The interlayer binding energy of sheets that contain sulfur: a screening study

Calculations with PBE+D3(BJ) in VASP are made one candidate at a time to find which of 9 sheets that contain sulfur has an interlayer binding energy of 0.552 J/m², within 0.010 J/m².

Values of layer spacing for all candidates are available from previous calculations:

```
candidate                          form  layer spacing (Å)
NbSO          parallel, O over a hollow              5.477
VS2        turned 180°, S over a hollow              5.689
PtSeS              parallel, Se over Se              4.868
WSeS             turned 180°, S over Se              6.809
ZrS2              turned 180°, S over S              6.275
GaInS2           turned 180°, S over Ga              7.949
GaSbSe2S         turned 180°, Se over S              9.867
ScInTe2S            parallel, S over In              9.481
HfSeS             turned 180°, S over S              6.032
```

As a guide, earlier data on sheets that contain sulfur show that the interlayer binding energy is mostly lower for those whose layer spacing is larger.

Candidate 1 is HfSeS, and the result is 0.365 J/m². The value lies below the target, so PtSeS, whose layer spacing is smaller at 4.868 Å, is calculated next. It gives 0.555 J/m². PtSeS meets the target with 0.555 J/m², after two runs.